For ZrHfCl8 (P2), which share of Cl replaced by Br brings the volume per atom to 29.33 Å³, give or take 0.20 Å³? We find out by running PBE+D3(BJ) in VASP 6.6.1. In this set of calculations, runs are possible at 0, 37.5, 50, 87.5 and 100 % and nowhere in between.

Our first calculation is at 100 %, and it gives 32.19 Å³. We started at the edge of the range and landed too high. From here the search can only go one way, so we try 50 %. This gives 30.05 Å³. Drawing a straight line through the last two results, we expect the target at about 33 %. At 37.5 %, the nearest setting we can use, the result is 29.46 Å³. That is within the tolerance, so the search ends here after three runs.

The following table gathers the runs discussed above and keeps the order in which they were run.

```
share replaced (%)  volume per atom (Å³)
100                                32.19
50                                 30.05
37.5                               29.46
```